# Finding the biaxial strain in the (0001) plane that gives YTe (WC type) a specified mean nearest-neighbour distance

For YTe (WC type), the biaxial strain in the (0001) plane is sought at which the mean nearest-neighbour distance equals 3.1076 Å within a tolerance of 0.0010 Å. The calculations are done with MACE-MPA-0 in MACE. Runs are possible at 0, +0.75, +1.5 and +2.25 %, and at no intermediate or other setting.

Starting at +0.75 %, the calculation gives 3.1147 Å.

The current value is too high. It is known that stretching a crystal usually moves its atoms apart, so the search continues with 0 %, which yields 3.1073 Å.

This is within the tolerance, and the search ends here.

If interpolated between the runs, the setting for exactly 3.1076 Å is about +0.030 %.